To find the share of Sn replaced by Ge that brings the mean nearest-neighbour distance of KAu4Sn2 (I4/mcm) to 2.839 Å (within 0.007 Å), I ran a series of PBE calculations with VASP. For this one, runs can be done at 0, 25, 50, 75 and 100 % and nowhere in between.

I started at 100 %, which gives 2.744 Å. Since the opening run sat at an extreme of the available settings and fell short, there is only one direction left to go. The next choice is therefore 50 %, which gives 2.819 Å. A linear estimate from the last two runs says about 37 %. So the next run is at 25 %, the nearest available, giving 2.854 Å. So the search finishes without a setting that works. The target 2.839 Å lies between the values for the adjacent settings 25 % and 50 %, and neither is within tolerance. 25 % is the nearer of the two at 2.854 Å. Drawing a straight line between them gives an estimate of about 36 %.